## Screening crystals of two elements for a target shear modulus

Using CP2K with rev-vdW-DF2, the shear modulus is calculated for one of 11 crystals of two elements after another, until one comes within 3.0 GPa of 48.5 GPa. The table below lists the volume per atom of each candidate, taken from earlier calculations.

| candidate | volume per atom (Å³) |
|---|---|
| SnS2 (CdI2 type) | 23.183 |
| NbP (P6_3/mmc) | 19.364 |
| InS (P6_3/mmc) | 26.977 |
| CdCl2 (R-3m) | 25.448 |
| Ge3C (R3m) | 18.107 |
| ScAg (CsCl type) | 19.874 |
| PtGe2 (Pnnm) | 18.484 |
| BP (wurtzite) | 11.755 |
| YZn (CsCl type) | 22.544 |
| AlIr (CsCl type) | 13.627 |
| LaSn3 (Cu3Au type) | 28.984 |

Earlier results for crystals of two elements show that those with a larger volume per atom mostly have a lower shear modulus, which helps guide the choice.

The first candidate is SnS2, and its shear modulus comes out as 22.7 GPa. The value falls short, so the search turns to ScAg, whose volume per atom is smaller at 19.874 Å³. Its result is 30.1 GPa. Too low. Moving to a smaller volume per atom, the next choice is Ge3C (18.107 Å³), which yields 50.1 GPa. That is close enough to 48.5 GPa, which makes this the crystal the search was after.